We want the share of Ge replaced by Si at which GeO2 (rutile) has a heat capacity at 300 K of 17.4 J/(K·mol of atoms), within 0.2 J/(K·mol of atoms). To find it, runs are made with PET-OMAD-S in UPET 0.3.1. A run may be requested at 0, 25, 50, 75 and 100 %, but not at any other setting.

The first run, at 75 %, gives 15.1 J/(K·mol of atoms). That is too low, and one run does not show which way to go, so a second run is made at 100 %. It gives 14.3 J/(K·mol of atoms).

A straight line through the last two runs reaches the target at about 3 %. The nearest available setting is 0 %, which gives 17.5 J/(K·mol of atoms). This is within the tolerance of the target, and the search is complete.